GFN1-xTB calculations with tblite locate the strain along [0001] under uniaxial stress giving GaAlAs2 (R3m) a mean nearest-neighbour distance of 2.427 Å (tolerance 0.002 Å). The accessible settings are restricted to -4.5, -3, -1.5 and 0 %.

We begin at 0 % and obtain 2.439 Å. The current value is too high, and stretching a crystal usually moves its atoms apart. The search therefore moves to -1.5 %, with 2.427 Å. This meets the target of 2.427 Å within tolerance, ending the search after two runs.